Screening crystals of space group Cm for a target band gap

The task is to find, among 10 crystals of space group Cm, one whose band gap is 1.400 eV to within 0.200 eV. Each candidate is calculated separately with r2SCAN in GPAW 26.7.0. All crystal structures had first been relaxed with PBEsol, and the calculations start from these. For all candidates, the mean atomic mass is known in advance:

```
candidate	mean atomic mass (u)
Al4Sb3P	63
Ga3Sb3As4P2	78
Si5Ge3	45
SiGeN2O	29
AlGa7As5P3	61
NaPTeH2O3	29
Al2Ga3AsP4	46
AlBN2	16
Zn2Al5Cu3	46
AlIn2B3As6	62
```

In crystals of space group Cm, as earlier results show, the band gap is mostly smaller where the mean atomic mass is higher. This points to which candidate to take. First, SiGeN2O is calculated. The result is 4.170 eV. To bring the value down, we pick a crystal whose mean atomic mass is higher: AlIn2B3As6, at 62 u. The result is 0.305 eV. The result is below the target. We therefore turn to a crystal with a lower mean atomic mass, namely Al2Ga3AsP4 (46 u), and obtain 1.789 eV. The result is above the target. We therefore turn to a crystal with a higher mean atomic mass, namely AlGa7As5P3 (61 u), and obtain 1.464 eV. This crystal meets the target of 1.400 eV within the tolerance, so it is the one we wanted.